Selecting from crystals of space group Cmm2 by formation energy

Among 16 crystals of space group Cmm2, we look for one with a formation energy of -3.0498 eV/atom, within 0.1000 eV/atom. The formation energy is calculated with r2SCAN in VASP for one candidate after another. The mean nearest-neighbour distance of each candidate is known from earlier calculations and is listed below.

| candidate | mean nearest-neighbour distance (Å) |
|---|---|
| Al2Ga2SbAs3 | 2.49 |
| FeCu3Se2S2 | 2.28 |
| TaAgW2 | 2.74 |
| Zr3NbGe2C2 | 2.21 |
| HfTiV2O8 | 1.89 |
| MgSn2O3 | 2.06 |
| Ti2VWO8 | 1.94 |
| Hf2VIrO8 | 1.94 |
| Mg3Be3Cd2S8 | 2.29 |
| Ba3ZrTi2O9 | 2.12 |
| Nb2WMoSi8 | 2.63 |
| MgZn2CdTe2Se2 | 2.57 |
| Sc3Al3Ga2As8 | 2.50 |
| Ta5W3 | 2.76 |
| Hf2NbIrO8 | 2.01 |
| Si5GeC2 | 2.07 |

We let earlier results for crystals of space group Cmm2 guide the choice. In those, a larger mean nearest-neighbour distance mostly came with a higher formation energy.

The search opens with Si5GeC2. Its formation energy is 0.2973 eV/atom.

This is too high, so we turn to a crystal with a smaller mean nearest-neighbour distance: HfTiV2O8, whose mean nearest-neighbour distance is 1.89 Å. It gives -3.1059 eV/atom.

The search is finished, since this crystal comes close enough to -3.0498 eV/atom. It took two runs.